At which strain along [001] under uniaxial stress does the transverse strain of CsPbF3 (cubic perovskite) reach 0.17 %, within 0.01 %? CHGNet 0.3.0+D3(BJ) calculations in the chgnet package answer this. You can run the calculation at -1, -0.5, +0.5 and +1 %, but at no other setting.

A first calculation at +0.5 % yields −0.05 %.

The current result is too low. Because a crystal that is stretched in one direction usually shrinks across it, the step goes to −1 %. It gives 0.17 %. The result is close enough to 0.17 %, and the search ends here.